### Which biaxial strain in the (001) plane gives PtSi (Pnma) the wanted mean nearest-neighbour distance

At which biaxial strain in the (001) plane does the mean nearest-neighbour distance of PtSi (Pnma) reach 2.4283 Å, within 0.0020 Å? We answer this with SevenNet-0 calculations in SevenNet. For this question, the workflow performs runs at -1, 0, +1 and +2 % and at no intermediate setting.

A first run at 0 % returns 2.4376 Å. The value lies above the target. A single run gives no direction, so we try +1 % next and obtain 2.4329 Å. A straight line through the two latest results meets the target near +2.0 %, so the next run uses +2 % and returns 2.4247 Å. Both neighbouring settings, +1 % and +2 %, miss the tolerance, although their results lie on either side of the target of 2.4283 Å. Of the two, +2 % is closer, with 2.4247 Å. A linear estimate puts the target at about +1.6 %.